# The shear modulus of crystals that contain lead: a screening study

We search 16 crystals that contain lead for a crystal whose shear modulus is 71.9 GPa to within 3.0 GPa. Each candidate is calculated separately with PBE, using the unnamed code. Earlier calculations provide the mean nearest-neighbour distance of all candidates, listed here.

```
candidate,structure,mean nearest-neighbour distance (Å)
CdPbS2,R-3m,2.83
Si14GePb,P-42m,2.40
Sr2TiPbO6,P4/mmm,2.16
SrSn2PbO6,Pmm2,2.17
Ca2PbO4,Pbam,2.25
Pb3Te2S,P-3m1,3.16
Pb4Te2SeS,P2/m,3.12
Si2PbN4,I-42d,1.81
InPt5Pb,P4/mmm,2.84
HfTi2PbO6,P4/mmm,2.10
Si3PbC4,P3m1,1.92
Cd2PbP2,P-4m2,2.80
Ba2HfPbO6,P4/mmm,2.29
Ba4Zr2SnPbO12,I4/mmm,2.28
Si2Ge2PbC,P3m1,2.29
Ge3PbTeSe3,Cm,2.71
```

The choice is guided by earlier results for crystals that contain lead, in which a larger mean nearest-neighbour distance mostly goes with a lower shear modulus.

The search begins with InPt5Pb, for which the shear modulus is 49.2 GPa. The value is too low. Si14GePb, whose mean nearest-neighbour distance is smaller at 2.40 Å, comes next and gives 54.1 GPa. The result is too low. Going to a smaller mean nearest-neighbour distance leads us to SrSn2PbO6 (mean nearest-neighbour distance 2.17 Å), with a result of 70.6 GPa. With this result inside the tolerance, the search stops here, after three runs.